# Finding the pressure at which Ti4Si3Ge (P2/m) reaches a target lattice parameter b

To find the pressure at which the lattice parameter b of Ti4Si3Ge (P2/m) is 3.52 Å, within 0.01 Å, I ran a series of calculations with LDA in CP2K. Runs are possible only at 0, 5, 10 and 15 GPa, so that is the set of settings to choose from.

To begin with I tried 0 GPa, which gave 3.57 Å.

Since the value was too high and pressure usually shortens the lattice parameters, the sensible next step was 10 GPa. It gave 3.52 Å. Since this lies within the tolerance, the search was complete after two runs.